### Finding a given change in volume per atom among sulfur-doped crystals

A change in volume per atom of 5.9 %, within 0.3 %, is sought among 11 sulfur-doped crystals. The change in volume per atom of each candidate is obtained separately from an r2SCAN calculation in the unnamed code. Earlier calculations have already provided the distance to the site's neighbours of every candidate, summarised in the table that follows.

```
candidate,crystal structure,defect,mean distance to neighbours (Å)
HgSe,zinc blende,"S-doped, cell of 54 atoms",2.59
Mg2VO3,Immm,"S-doped, cell of 36 atoms",2.31
ZrSiO4,I4_1/a,"S-doped, cell of 24 atoms",2.16
Ca3SiO,Imma,"S-doped, cell of 30 atoms",2.60
Ge3As4,P31c,"S-doped, cell of 28 atoms",2.44
MoN,WC type,"S-doped, cell of 36 atoms",2.32
LaCuO3,R-3c,"S-doped, cell of 40 atoms",2.13
Ga4Sb2AsP,Pm,"S-doped, cell of 32 atoms",2.50
LiF,rock salt,"S-doped, cell of 54 atoms",2.26
Nb2AsP,Imm2,"S-doped, cell of 36 atoms",2.57
KHF2,I4/mcm,"S-doped, cell of 32 atoms",1.59
```

Among sulfur-doped crystals, a larger distance to the site's neighbours has generally gone together with a smaller change in volume per atom in earlier results, which helps to decide which candidate to try.

The calculation for S-doped Ge3As4, the first candidate, yields a change in volume per atom of -0.4 %.

That is too low, so a crystal with a smaller distance to the site's neighbours is chosen next: S-doped KHF2, whose distance to the site's neighbours is 1.59 Å. It gives 5.9 %.

This result lies within the tolerance, and the crystal is the one sought.